Identification of a crystal with a target minimum direct gap among crystals that contain antimony

Which of the 10 crystals that contain antimony has a minimum direct gap of 1.19 eV? A result within 0.04 eV is accepted, and the minimum direct gap is obtained for each candidate separately from PBE0 calculations in VASP 6.6.1. The calculations were performed on structures previously relaxed with r2SCAN. The search is guided by the mean atomic mass, which is known for each candidate and given in the table below.

```
candidate    structure  mean atomic mass (u)
Ga3Sb2As          Imm2                 87.94
AlIn5SbAs5          Pm                 91.45
AlGa2SbAs2        P3m1                 73.01
AlInSbAs          P3m1                 84.62
Ga3InSb4          Amm2                101.38
AlGa3Sb2As2       Pmm2                 78.69
Ga3SbAs2         I-4m2                 80.13
GaIn5Sb6         P-4m2                114.53
Ga4Sb3P           Pmm2                 84.39
In5SbAs4         I-4m2                 99.55
```

Earlier results for crystals that contain antimony show that those with a higher mean atomic mass mostly have a smaller minimum direct gap. This is used to guide the choice of the next candidate.

1. The first candidate is Ga3SbAs2, and its minimum direct gap is found to be 1.48 eV.
2. The value lies above the target. A candidate with a higher mean atomic mass is therefore needed, and Ga3Sb2As, with 87.94 u, is calculated, giving 1.34 eV.
3. The linear estimate from the last two results is a mean atomic mass of about 96.31 u. Since In5SbAs4, at 99.55 u, is the closest candidate remaining, it is calculated next, giving 0.50 eV.
4. A straight line through the last two results puts the target at a mean atomic mass of about 90.01 u. Of the remaining candidates, AlIn5SbAs5 comes nearest (91.45 u), and it gives 1.19 eV.

This crystal meets the target within the tolerance, and no further candidates are examined after four runs.